## Selecting from crystals of space group P4/mmm by maximum zone-centre phonon frequency without LO shift

This search goes through 13 crystals of space group P4/mmm to find one with a maximum zone-centre phonon frequency without LO shift of 147.51 cm⁻¹ within 20.00 cm⁻¹. The calculations use PBEsol in VASP, one crystal at a time. Previous calculations have established the volume per atom of each candidate. These values are collected here.

```
candidate  volume per atom (Å³)
HfRuN2                   10.547
LaAl2BiO6                10.654
CdSnTeSe                 26.634
LiInPt2                  15.251
Al6CuW                   14.874
TaWC2                    10.607
Mn2FeNi                  11.232
CsCd4P3                  25.229
Sr2AsF                   25.471
KNaTa2O6                 12.512
HfTiC2                   11.159
CdSiSb2                  22.693
ZrGeO4                   10.109
```

Among crystals of space group P4/mmm, a larger volume per atom has mostly gone together with a lower maximum zone-centre phonon frequency without LO shift in earlier results. The search uses this as a guide.

We start with Al6CuW, which gives 360.21 cm⁻¹. The result lies above the target. We therefore move to a larger volume per atom and calculate CdSiSb2 (22.693 Å³), which yields 137.59 cm⁻¹. This crystal is the one sought, and the search ends with two runs in total.